Choosing the biaxial strain in the (001) plane that gives TiSiO4 (Cmmm) its target in-plane stress

We seek the biaxial strain in the (001) plane at which TiSiO4 (Cmmm) has an in-plane stress of -3.789 GPa (tolerance 0.500 GPa). The in-plane stress is calculated with r2SCAN, using the unnamed code. Restrict the search to -1, -0.5, +0.5 and +1 %, since these are the only settings at which runs can be carried out.

A first calculation at +1 % yields 4.484 GPa. At present the value is too high. It is known that more stretching needs more tensile stress, so the search moves to +0.5 %. This gives 2.306 GPa.

A linear estimate from the last two runs puts the target near -0.90 %. We take the closest setting, -1 %, and obtain -4.980 GPa. The target lies between the results at -1 % and +0.5 %, so we try -0.5 %, in between. It gives -2.429 GPa. The search ends without a match. Settings -1 % and -0.5 % sit next to each other and bracket -3.789 GPa, but both miss the tolerance. Of the two, -1 % comes closest with -4.980 GPa. Interpolating linearly gives an estimate of about -0.77 % for the target.